We searched 14 crystals that contain bromine for one with a density of 3.40 g/cm³, within 0.10 g/cm³, calculating the density of each candidate in turn with PBE in VASP. Before the search, the mean atomic mass of every candidate was already known. The values are listed here.

| candidate | structure | mean atomic mass (u) |
|---|---|---|
| K4SBr2 | I4/mmm | 49.75 |
| NbBr3 | P4/mmm | 83.15 |
| Si5Br2 | P4/mmm | 42.89 |
| TaBr5 | P1 | 96.75 |
| FeBr4 | P-43m | 75.09 |
| SrBr3 | Fm-3m | 81.83 |
| Si3Br | Pmmn | 41.04 |
| OsBr3 | ReO3 type | 107.49 |
| SbBr2 | R-3m | 93.86 |
| NbBr3 | Fm-3m | 83.15 |
| FeBr4 | F-43m | 75.09 |
| ZrBr3 | ReO3 type | 82.73 |
| SiBr | P6/mmm | 53.99 |
| CaAlBrCl3 | P4/mmm | 42.22 |

We used a trend seen in earlier results for crystals that contain bromine: a higher mean atomic mass mostly went with a higher density.

1. First, SrBr3 was calculated, giving a density of 4.52 g/cm³.
2. Since the value was too high, the next candidate had a lower mean atomic mass. This was SiBr, with a mean atomic mass of 53.99 u, and it gave 2.94 g/cm³.
3. Because the last result was too low, FeBr4 (P-43m), with a higher mean atomic mass of 75.09 u, was calculated next and gave 3.45 g/cm³.

This was the crystal in question, found after three runs.